We look for a crystal with an ionisation energy of 4.786 eV, allowing 0.030 eV, among 12 films that contain germanium. One candidate at a time is calculated with RPBE in VASP 6.6.1. The crystal structures were relaxed beforehand with PBE, a different method from the one used for the values here. The table below lists the band gap of each candidate, taken from earlier calculations.

| candidate | crystal structure | film | band gap (eV) |
|---|---|---|---|
| SiGe2C3(010) | Cm | 9.6 Å | 0.17 |
| Si5Ge(100) | I-4m2 | 7.8 Å, H-capped | 1.27 |
| GeSn2C(11-20) | R3m | 6.0 Å | 0.19 |
| SiGe5(11-20) | P3m1 | 6.1 Å, H-capped | 1.35 |
| Si2GeC(100) | Pmn2_1 | 8.6 Å | 0.40 |
| Ge3Sn(11-20) | R3m | 6.4 Å, H-capped | 1.00 |
| BeGeAs2(11-20) | R3m | 3.9 Å | 0.99 |
| SiGe(110) | zinc blende | 9.9 Å, H-capped | 1.19 |
| Si3Ge(010) | P2_1/m | 5.8 Å, H-capped | 2.14 |
| SiGeO4(100) | Cmmm | 15.3 Å | 2.58 |
| SiGe2Pb(11-20) | R3m | 4.2 Å | 0.43 |
| SiGe2C(11-20) | P3m1 | 7.2 Å | 0.24 |

To choose among the candidates, we use what earlier results for films that contain germanium show: a larger band gap mostly comes with a higher ionisation energy. The first candidate is GeSn2C(11-20), with an ionisation energy of 4.253 eV. Because this is too low, we try SiGe2Pb(11-20), which has a larger band gap (0.43 eV), and obtain 4.628 eV. Since the result lies below the target, we turn to a crystal with a larger band gap. This is BeGeAs2(11-20), at 0.99 eV, and it gives 5.267 eV. After three runs, the search ends without a match. The results so far and the rule that guided the search place the wanted crystal at a band gap between 0.43 eV and 0.99 eV, yet none of the untried candidates falls in that range. The closest result was that of SiGe2Pb(11-20), at 4.628 eV.